Among 13 crystals that contain silicon, one with a minimum direct gap of 2.708 eV, within 0.200 eV, is sought. Candidates are calculated one at a time with PBE0 in VASP 6.6.1. Relaxation of the structures was done separately, with r2SCAN. The table lists the known mean atomic mass of every candidate.

```
candidate  structure  mean atomic mass (u)
CuSiAsS          R3m                 49.65
WMo2Si6         C222                 60.47
Si7Sn            R3m                 39.41
MgSiO3          C2/c                 20.08
ZrSi2GeO8       P3m1                 29.00
HfSiO4          P321                 45.10
TiSi2GeO8       P3m1                 25.39
HfSi2GeO8       P3m1                 36.27
Si2GePbO8       P3m1                 38.67
SiGe5P8           Pm                 45.64
SiC         wurtzite                 20.05
HfSiC2          P3m1                 57.65
HfSi2GeO8        P-1                 36.27
```

The choice is guided by earlier results for crystals that contain silicon: where the mean atomic mass is higher, values of minimum direct gap are mostly lower. The search starts with Si2GePbO8: 3.351 eV. This is more than the target, which points toward a higher mean atomic mass. HfSiO4, with 45.10 u, gives 6.966 eV. HfSiO4 does not follow the rule of thumb: its result is further from the target. Other factors besides the mean atomic mass play a part, and the search continues. Since the value exceeds the target, the search moves to a higher mean atomic mass. WMo2Si6, at 60.47 u, gives 1.777 eV. By a straight line through the last two points, the target lies at a mean atomic mass near 57.71 u. The closest candidate left, HfSiC2 at 57.65 u, yields 2.789 eV. This crystal is the one looked for, found after four runs.